### Search over the biaxial strain in the (010) plane for a target volume per atom of Al4SbAsP2 (Pmm2)

Calculations with GFN1-xTB in tblite are used to find the biaxial strain in the (010) plane at which Al4SbAsP2 (Pmm2) has a volume per atom of 22.03 Å³, to within 0.05 Å³. Calculations are available for -3, -2, -1 and 0 % only.

At 0 %, the first run yields 22.20 Å³. The result is too high, and stretching a crystal usually gives it more volume. The next setting is therefore -1 %, for which 21.93 Å³ is obtained. The target of 22.03 Å³ falls between the results for -1 % and 0 %, which are adjacent settings, yet neither result is within the tolerance. -1 % comes closest, at 21.93 Å³. A straight line between the two results gives about -0.6 %.